**Selection of a crystal from crystals of space group Cm by its effective hole mass**

The aim is to find which of 11 crystals of space group Cm has an effective hole mass of 0.43 mₑ within 0.03 mₑ. Calculations with LAK in VASP treat the candidates one after the other. We relax all crystal structures with PBEsol before these calculations.

For each candidate, the band gap is known from earlier calculations, as the following table shows.

```
candidate    band gap (eV)
Cs2Ge2I3Br3            0.5
Al4GaBN6               4.9
Al5InAs2P4             2.4
Rb2Ge2I3Br3            0.5
K2Ge2I3Br3             0.6
NbVO5                  2.2
Al3AsP2                2.4
GaIn2P3                1.8
Tl2Ge2I3Br3            0.5
Ge4PbTe3Se2            0.5
Y2Sc2InN5              1.6
```

We select candidates using earlier results for crystals of space group Cm, in which a larger band gap mostly accompanies a larger effective hole mass.

Al4GaBN6 comes first, with a calculated effective hole mass of 0.82 mₑ. To bring the value down, we move to Al5InAs2P4, which has a smaller band gap (2.4 eV). Its result is 0.43 mₑ. This crystal fulfils the criterion, which concludes the search.